The goal is a net spin moment per atom of 1.247 μB, within 0.040 μB, found among 8 films that contain iron. The net spin moment per atom of each candidate is calculated in turn with PBEsol in SIESTA.

Here is the density of states near the Fermi level of each candidate, from earlier calculations.

```
candidate        crystal structure    film  DOS within 0.2 eV of the Fermi level (states/eV per atom)
KFe2As2(101)                I4/mmm   7.1 Å                                                      0.779
Fe2Co2NiPt(010)               Amm2   5.5 Å                                                      1.142
MnFe5(100)                    P2/m   4.8 Å                                                      0.986
FeNi(110)                   P4/mmm   7.0 Å                                                      1.044
Fe2CoAu(110)                  Pmmm   4.3 Å                                                      1.012
MnFe2Ni3(110)                 Pmmm   8.1 Å                                                      0.896
Fe2Ni3(100)                   C2/m  10.7 Å                                                      0.981
RbFe2As2(101)               I4/mmm   3.6 Å                                                      0.631
```

Earlier results for films that contain iron show that those with a higher density of states near the Fermi level mostly have a larger net spin moment per atom. We use this to choose the next candidate.

We start with Fe2CoAu(110) and get 1.859 μB. That is too high, so next is a crystal with a lower density of states near the Fermi level. This is KFe2As2(101), at 0.779 states/eV per atom, and it gives 0.677 μB. Drawing a straight line through the last two results, the target should lie near a density of states near the Fermi level of 0.891 states/eV per atom. The closest remaining candidate is MnFe2Ni3(110) (0.896 states/eV per atom), which gave 1.780 μB. The window for the density of states near the Fermi level is 0.779 states/eV per atom to 0.896 states/eV per atom, based on the results so far and the rule guiding the search. Checked against the untried candidates, it comes up empty. The nearest value we found was 1.780 μB, for MnFe2Ni3(110). The search ends without a match.